This record addresses the following question: at which biaxial strain in the (001) plane does the strain normal to the plane of SrFe2P4O14 (P-1) reach -2.66 %, within 0.30 %? The answer is determined by calculations with MACE-MPA-0 in MACE 0.3.16. Results exist for the settings -3, -1.5, +1.5 and +3 % only. Intermediate settings were not computed.

Starting at -1.5 %, the value obtained is 1.33 %.

As a crystal that is stretched in a plane usually gets thinner across it, and the value obtained so far was too high, the search continued with +3 %. The result was -2.50 %. The result is close enough to -2.66 %, so no further runs are needed. The search took two runs.